**Matching a required minimum direct gap within crystals that contain bismuth**

Among 10 crystals that contain bismuth, which one has a minimum direct gap of 2.47 eV to within 0.09 eV? I find out by calculating candidates one by one with PBE, in Quantum ESPRESSO. The structures used here had been relaxed beforehand with PBE+D3(BJ), not with the method of the calculations themselves.

The table below gives the known mean atomic mass of all candidates.

| candidate | structure | mean atomic mass (u) |
|---|---|---|
| LiBiI4 | C2/m | 120.59 |
| AlBiO3 | P4mm | 56.79 |
| BiIO | P4/nmm | 117.29 |
| Bi2Te3 | R-3m | 160.15 |
| YBiTe3 | R3m | 136.14 |
| AlBiO3 | cubic perovskite | 56.79 |
| Bi2Se3 | R-3m | 130.97 |
| BiSbTeSe2 | R3m | 123.26 |
| VBiC2 | R3m | 70.99 |
| AuBiH4O4 | P2/m | 47.40 |

Among crystals that contain bismuth, a higher mean atomic mass has mostly gone with a smaller minimum direct gap in earlier results. I let this guide which candidate to try.

For BiIO, the first candidate, the result is 1.86 eV. The value falls short of the target. Next comes VBiC2, with a lower mean atomic mass of 70.99 u, and it gives 0.68 eV. This goes against the rule: VBiC2 lies further from the target than before. So mean atomic mass alone does not settle the matter, and I continue. To bring the value up I take AuBiH4O4, whose mean atomic mass of 47.40 u is lower. It yields 2.64 eV. The value exceeds the target. Next comes AlBiO3 (P4mm), with a higher mean atomic mass of 56.79 u, and it gives 2.50 eV. So this is the crystal the search was meant to find.